**Selection among crystals of 5 elements by effective electron mass**

The task is to find which of 12 crystals of 5 elements has an effective electron mass of 1.38 mₑ, within 0.05 mₑ. The effective electron mass is calculated for one candidate at a time with PBEsol in SIESTA.

The table below lists the band gap of each candidate, taken from earlier calculations.

| candidate | structure | band gap (eV) |
|---|---|---|
| CsRbNaYCl6 | F-43m | 4.967 |
| Na2Li2AgBr2Cl3 | Imm2 | 2.987 |
| Zn2Cd2HgSe3S2 | Cm | 0.562 |
| Sr4MgCdSi4O14 | P-4 | 3.948 |
| YScAlGaN4 | Cm | 1.035 |
| Li2SeC2SN2 | Pm | 4.118 |
| Y2Sc2AlInN6 | C2 | 0.925 |
| RbCaHfNbO6 | F-43m | 2.336 |
| KLaSiCO6 | Pmn2_1 | 3.731 |
| ScGa2InB4N8 | C2 | 2.497 |
| SnH5CI3N2 | Amm2 | 0.557 |
| HfSi2GeSn2N8 | Pm | 1.307 |

For crystals of 5 elements, earlier results indicate that the effective electron mass is mostly larger where the band gap is larger. This trend is used to select the next candidate.

The search begins with Y2Sc2AlInN6, which gives 0.37 mₑ. Since the value falls short of the target, the search moves to a larger band gap and takes CsRbNaYCl6 (4.967 eV). Its result is 1.37 mₑ. This meets the target within the tolerance, and the crystal sought is thus identified.